### Log: mean nearest-neighbour distance of NiRuSi2 (P2_1) as a function of strain along [001] under uniaxial stress

Using PBEsol in VASP 6.6.1, I vary the strain along [001] under uniaxial stress until the mean nearest-neighbour distance of NiRuSi2 (P2_1) is 2.3721 Å to within 0.0006 Å. The settings open to me are -1.6, -0.8, 0, +0.8 and +1.6 %, and nothing else.

Starting at 0 %, I get 2.3677 Å. Result is too low. From physics, stretching a crystal usually moves its atoms apart. Next I ran +0.8 %, and it gave 2.3725 Å. Close enough to 2.3721 Å. Search done. I estimate by interpolation that exactly 2.3721 Å lies at about +0.733 %.